The task is to find a crystal with a Fermi velocity of 3.64 ×10⁵ m/s, within 0.20 ×10⁵ m/s. There are 14 crystals of space group I4mm that contain molybdenum to choose from. We calculate them one by one with PBEsol in Quantum ESPRESSO 7.5.

Below is the mean nearest-neighbour distance of each candidate, as found in earlier calculations.

```
candidate  mean nearest-neighbour distance (Å)
VAlMo                                   2.6108
TiTaMo                                  2.7095
TaWMo                                   2.7315
AlWMo                                   2.6707
NiMoGe                                  2.4891
NbVMo                                   2.6648
CrAlMo                                  2.5428
HfMoGe                                  2.7453
GaMoAs                                  2.6452
PtMoGe                                  2.7216
MnAlMo                                  2.4993
TiNbMo                                  2.7093
TaNbMo                                  2.7523
NbWMo                                   2.7321
```

For crystals of space group I4mm that contain molybdenum, earlier results link mean nearest-neighbour distance and Fermi velocity. Where the mean nearest-neighbour distance is larger, the Fermi velocity is mostly higher too. This helps us pick candidates.

1. We start with TaNbMo. The result is 5.29 ×10⁵ m/s.
2. The value is above the target. Next comes AlWMo, whose mean nearest-neighbour distance is smaller at 2.6707 Å. The result is 3.55 ×10⁵ m/s.

This is the crystal we want. It took two runs to find it.